**Searching bromine-doped crystals for a target substitution energy**

Among 13 bromine-doped crystals, which one has a substitution energy of 2.35 eV, within 0.08 eV? We calculate the substitution energy one candidate at a time with r2SCAN in VASP 6.6.1. The earlier calculations give us the change in volume per atom of every candidate, as the table shows:

| candidate | crystal structure | defect | change in volume (%) |
|---|---|---|---|
| Cd3TeSe2 | P-3m1 | Br-doped, cell of 24 atoms | -0.4 |
| Zn6SeS5 | P3m1 | Br-doped, cell of 48 atoms | 1.8 |
| InAuTe2 | R3m | Br-doped, cell of 28 atoms | 0.9 |
| Nb2PC | P6_3/mmc | Br-doped, cell of 32 atoms | 1.6 |
| Ge4Te3Se | Pm | Br-doped, cell of 32 atoms | 0.8 |
| PdTe | NiAs type | Br-doped, cell of 32 atoms | 0.0 |
| Cd3SeS2 | P3m1 | Br-doped, cell of 36 atoms | 1.7 |
| MgHgSe2 | P6_3mc | Br-doped, cell of 32 atoms | 2.5 |
| Mg3TeSeS | Imm2 | Br-doped, cell of 30 atoms | 2.5 |
| PbO2 | P4_2/mnm | Br-doped, cell of 24 atoms | 6.5 |
| TlCl | Cmcm | Br-doped, cell of 24 atoms | 1.0 |
| Cr2S3 | R-3 | Br-doped, cell of 30 atoms | 2.6 |
| Li2Cu2TeSe | P4mm | Br-doped, cell of 24 atoms | -0.1 |

For bromine-doped crystals, earlier results show that the change in volume per atom and the substitution energy mostly rise together, with a larger change in volume per atom going along with a higher substitution energy, and that guides the search.

The first calculation is for Br-doped Nb2PC, and the result is 2.14 eV.

We're below the target, so we pick Br-doped Zn6SeS5, whose change in volume per atom of 1.8 % is larger. That gives 2.30 eV.

That settles it: this crystal is the one we were looking for.